Among 14 films with (0001) faces that contain tin, the goal is a work function of 4.20 eV, within 0.03 eV. Candidates are calculated individually with PBEsol using the unnamed plane-wave code.

The table below lists the mean nearest-neighbour distance of each candidate, as known from earlier calculations.

```
candidate,crystal structure,film,mean nearest-neighbour distance (Å)
Fe6SiSn(0001),–,"8 Å, Si at the surface",2.4621
Fe3Sn(0001),–,"8 Å, Sn at the surface",2.4977
HfSn2(0001),P6_222,12.6 Å,2.9516
AlCu2Sn2(0001),–,"13 Å, Al at the surface",2.5942
GaFe6Sn(0001),–,"8 Å, Ga at the surface",2.4782
Cu3Sn(0001),P6_3/mmc,4.3 Å,2.5777
Mg3Ag3Sn2(0001),–,"10 Å, Ag at the surface",2.8732
Ge3Sn2Pb3(0001),–,"11 Å, Ge at the surface",2.9592
Hf5In4Sn6(0001),–,"13 Å, In at the surface",2.9411
MoSiSn(0001),P3_212,9.3 Å,2.5573
SnPb3(0001),P6_3/mmc,8.5 Å,3.3579
Mg2PtSn(0001),P6_3/mmc,8.4 Å,2.7117
Hf5Sn6Sb4(0001),–,"13 Å, Sb at the surface",2.9358
Mg3Cd3Sn2(0001),–,"10 Å, Cd at the surface",3.1052
```

Earlier results show that, for films with (0001) faces that contain tin, those with a larger mean nearest-neighbour distance mostly have a smaller work function. The choice of candidates follows this. I started with Cu3Sn(0001), whose work function comes out as 4.49 eV. Since the result is too high, I moved to a crystal with a larger mean nearest-neighbour distance, namely Mg2PtSn(0001) (2.7117 Å), which gives 2.64 eV. A straight line through the last two results puts the target at a mean nearest-neighbour distance of about 2.5987 Å. Of the remaining candidates, AlCu2Sn2(0001) is closest, at 2.5942 Å, and it gives 4.20 eV. That is within tolerance, so this crystal is the answer to the search.